We want the density of Ga2TeSe (R3m) to be 5.403 g/cm³, within 0.008 g/cm³, and vary the biaxial strain in the (0001) plane to get there. The calculations use PBEsol+D3 in SIESTA. The calculations are limited to -2.25, -1.5, -0.75 and 0 %, and no other settings are possible.

The first run, at -1.5 %, gives 5.449 g/cm³.
Current value: too high. Because stretching a crystal usually lowers its density, the search moves toward 0 %. Result: 5.348 g/cm³.
From the last two results, a straight line meets the target at roughly -0.82 %. The run at -0.75 %, the closest available, gives 5.401 g/cm³.
This is within the tolerance, so the search stops here.